Using VASP 6.6.1 and r2SCAN, we look for the pressure at which the calculated mean nearest-neighbour distance of LaSb (rock salt) equals 3.265 Å, allowing a deviation of 0.002 Å. Keep in mind that runs are available only at 0, 0.5, 1 and 2 GPa, so the answer has to be one of these values.

At 0 GPa, where we start, the calculation gives 3.280 Å.
Since the value is too high and pressure usually brings the atoms closer together, there is no need to test settings on the other side. The next run, at 0.5 GPa, produces 3.271 Å.
A straight line through the last two runs reaches the target at about 0.83 GPa. The nearest available setting is 1 GPa, and it gives 3.261 Å.
Since 0.5 GPa and 1 GPa are neighbouring settings and neither of their results comes within the tolerance of the target, there is nothing left to try, even though the target of 3.265 Å lies between them. We therefore record 1 GPa, with 3.261 Å, as the closest setting, and note that linear interpolation puts the target at about 0.80 GPa.

The following table gathers the runs just described, keeping the order in which they were done.

\begin{tabular}{lr}
\hline
pressure (GPa) & mean nearest-neighbour distance (Å) \\
\hline
0 & 3.280 \\
0.5 & 3.271 \\
1 & 3.261 \\
\hline
\end{tabular}